This section finds the strain along [010] under uniaxial stress that gives CdSnO3 (C2/m) a uniaxial stress of -4.68 GPa, within 0.50 GPa. All runs used r2SCAN as implemented in VASP 6.6.1. Only -2.4, -1.2, +1.2 and +2.4 % are available as settings for the runs.

The first run, at -1.2 %, gives -2.37 GPa. It is known that more stretching needs more tensile stress. The result so far was too high, so the next setting was -2.4 %. This gave -4.88 GPa. The target was -4.68 GPa, and this result is within the tolerance. The search ended after two runs. The exact value of -4.68 GPa corresponds to about -2.30 %, interpolated between the runs.